# Searching crystals of space group P3m1 that contain tellurium for a wanted maximum zone-centre phonon frequency without LO shift

Here is how I searched 8 crystals of space group P3m1 that contain tellurium for a maximum zone-centre phonon frequency without LO shift of 154.25 cm⁻¹, within 5.00 cm⁻¹. The runs used PBE+D3 in SIESTA 5.4.2, one candidate at a time. Below is what earlier calculations give for the mean nearest-neighbour distance of each candidate.

| candidate | mean nearest-neighbour distance (Å) |
|---|---|
| Cd2PbTe3 | 2.90 |
| MgZnHgTe3 | 2.74 |
| Ga4TeSeS2 | 2.47 |
| InAuTeSe | 2.67 |
| ZnPbTe2 | 2.82 |
| Zn2TeSe | 2.53 |
| In4TeSeS2 | 2.68 |
| Cd2HgTe3 | 2.85 |

I chose by mean nearest-neighbour distance. In earlier results for crystals of space group P3m1 that contain tellurium, crystals with a larger mean nearest-neighbour distance mostly have a lower maximum zone-centre phonon frequency without LO shift. The first run was for Zn2TeSe. It gave a maximum zone-centre phonon frequency without LO shift of 213.28 cm⁻¹. That is too high, so I picked a crystal with a larger mean nearest-neighbour distance: In4TeSeS2, at 2.68 Å. It gave 253.32 cm⁻¹. The result for In4TeSeS2 moved away from the target, against the rule of thumb. So mean nearest-neighbour distance isn't all that counts. I carried on with the search. The next candidate, Cd2PbTe3, has a larger mean nearest-neighbour distance of 2.90 Å and gives 153.59 cm⁻¹. That matches 154.25 cm⁻¹ within the tolerance. This is the one. It took three runs.